We look for the pressure that brings the mean nearest-neighbour distance of Mg2IBr3 (P3m1) to 2.704 Å, allowing a deviation of 0.002 Å. Each run uses r2SCAN+rVV10 in VASP. We are restricted to runs at 0, 1, 2 and 3 GPa.

The first run, at 0 GPa, gives 2.722 Å.

The value so far is too high. Since pressure usually brings the atoms closer together, the next setting to try is 1 GPa, which gives 2.705 Å.

The search is therefore complete after two runs, with the result within the tolerance.